Problem: find the thickness of a hydrogen-capped film with (001) faces for which the band gap of Si (diamond) is 0.98 eV, within 0.05 eV. Method: calculations with PBEsol, carried out in ABINIT. Only the settings 4.1, 6.8, 9.5 and 12.2 Å are available for the runs, so the answer has to be one of these.

The search begins with a run at 9.5 Å, which gives 1.18 eV. The first result exceeds the target. A second point is needed to see the direction, so we calculate at 6.8 Å and get 1.55 eV. That step was in the wrong direction. On the other side, at 12.2 Å, the result is 0.98 eV. Since this value lies within the tolerance, no further run is needed.